Locating the share of Al replaced by Ga at which LiAlS2 (P-4m2) attains a target static permittivity

The aim is to find the share of Al replaced by Ga that brings the static permittivity of LiAlS2 (P-4m2) to 9.1 with a tolerance of 0.1. Calculations are carried out at the PBE+D3(BJ) level in the unnamed code. The settings considered here are limited to 0, 33.3, 66.7 and 100 %.

The search begins at 0 %, where the value is 7.5. With the extreme setting yielding an insufficient value in the first run, the remaining candidates all lie on a single side. The subsequent calculation at 33.3 % returns 8.1. A linear estimate from the two latest runs gives approximately 89 %. Running at the nearest available setting, 100 %, yields 9.3. As the target is enclosed by the runs at 33.3 % and 100 %, we proceed to 66.7 %, between them, and obtain 8.7. The search terminates without success. The settings 66.7 % and 100 %, which are neighbours in the available range, bracket 9.1 without either meeting the tolerance. Of these, 100 % comes closest, with 9.3, and linear interpolation suggests approximately 89 %.

All calculations are summarised in the following table, in chronological order.

```
share replaced (%),static relative permittivity
0,7.5
33.3,8.1
100,9.3
66.7,8.7
```